For ZnS (zinc blende), which share of S replaced by Se brings the lattice parameter a to 5.618 Å, within 0.010 Å? We calculate it with Stillinger-Weber, using LAMMPS. The available runs are at 0, 25, 50, 75 and 100 % only.

The first calculation is at 0 %, and it gives 5.406 Å. The first run used a setting at the end of the range. Its result was too low. Only settings on one side remain. The next run uses 50 %. It gives 5.559 Å. A straight line through the last two runs reaches the target at about 69 %. The nearest available setting is 75 %, and it gives 5.612 Å. The result matches 5.618 Å within the tolerance, which ends the search after three runs.